### Adjusting thickness of a film with (0001) faces to reach a set minimum direct gap in SiO2 (P3_221)

Runs with PBEsol+D3 in GPAW 26.7.0 were made to find the thickness of a film with (0001) faces at which SiO2 (P3_221) had a minimum direct gap of 3.684 eV, within 0.009 eV. The crystal structures had been relaxed with PBEsol before these calculations. The workflow allowed runs at 5.4, 7.3, 9.1 and 10.9 Å and at no other settings.

Starting at 5.4 Å, the calculated value was 3.649 eV.
The first run sat at one end of the range of settings and fell short of the target. With settings left on one side only, 7.3 Å was chosen next. It gave 3.678 eV.
The tolerance was met at this point, and the search ended.